**A target formation energy among crystals of three elements**

We searched 14 crystals of three elements for a formation energy of −0.94 eV/atom (tolerance 0.10 eV/atom), calculating one candidate after another with PBEsol in the unnamed plane-wave code. For all candidates the mean atomic mass is already available:

| candidate | mean atomic mass (u) |
|---|---|
| GaCuTe2 (I4_1/amd) | 97.1 |
| CoNi2Pd (C2/m) | 70.7 |
| GeSn2Pb2 (Imm2) | 144.9 |
| GaAu5P (P4/mmm) | 155.1 |
| InAu2Pd (I-4m2) | 153.8 |
| Si3Ge3Sn2 (Pc) | 67.4 |
| PdPtBr4 (Pc) | 103.5 |
| Sc3InN4 (C2/c) | 38.2 |
| GaIn3As4 (Amm2) | 89.2 |
| HfMo2C3 (P-3m1) | 67.7 |
| TaVO4 (Cmmm) | 49.3 |
| ZrVF6 (Fm-3m) | 32.0 |
| ZnNiPb2 (P-3m1) | 134.6 |
| Ga6P5N (P31m) | 48.9 |

The choice is guided by earlier results for crystals of three elements: in these, a higher mean atomic mass usually comes with a higher formation energy.

For Ga6P5N, the first candidate, the formation energy is −0.37 eV/atom.

That is too high, so next is a crystal with a lower mean atomic mass: ZrVF6, at 32.0 u. It gives −3.26 eV/atom.

Below the target, hence a higher mean atomic mass: Sc3InN4, with 38.2 u, gives −1.48 eV/atom.

The closest result was −1.48 eV/atom, obtained for Sc3InN4. That is not close enough, as the results and the guiding rule indicate a mean atomic mass between 38.2 u and 48.9 u, and no candidate left untried lies in that range. The search therefore closes without a result.